Finding the right biaxial strain in the (001) plane for the volume per atom of ZrTeS2 (Pm)

You wanted to know what biaxial strain in the (001) plane brings the volume per atom of ZrTeS2 (Pm) to 24.41 Å³, give or take 0.07 Å³. I ran rev-vdW-DF2 calculations in Quantum ESPRESSO to find out. The set-up only allows runs at 0, +1, +2 and +3 %, so I can't check any intermediate values.

To begin with I did a run at 0 % and got 23.55 Å³. Because stretching a crystal usually gives it more volume, a value that is too low tells you which side of the range to search. I therefore went to +2 % and got 24.20 Å³.

Fitting a straight line to the last two runs points to about +2.6 %. The run at +3 %, as close to that as the settings allow, gave 24.57 Å³. So the search ends without a match. The target, 24.41 Å³, falls between the results for the neighbouring settings +2 % and +3 %, and neither is within the tolerance. The closest result is 24.57 Å³, for +3 %. On a straight line between the two, the target would be met at about +2.6 %.